### Reaching a target density in Al3GaO6 (Cm) by varying the biaxial strain in the (001) plane

The task is to find the biaxial strain in the (001) plane that brings the density of Al3GaO6 (Cm) to 4.125 g/cm³, within 0.010 g/cm³. Each run is a PET-MAD-S 1.6 calculation in UPET 0.3.1. Runs are available only at -1.5, -0.75, 0, +0.75 and +1.5 %.

The search starts at 0 %, which gives 4.227 g/cm³.

So far the value is too high. We know that stretching a crystal usually lowers its density. The search therefore moves to +1.5 %. The result is 4.132 g/cm³.

This meets the target within the tolerance. The search took two runs.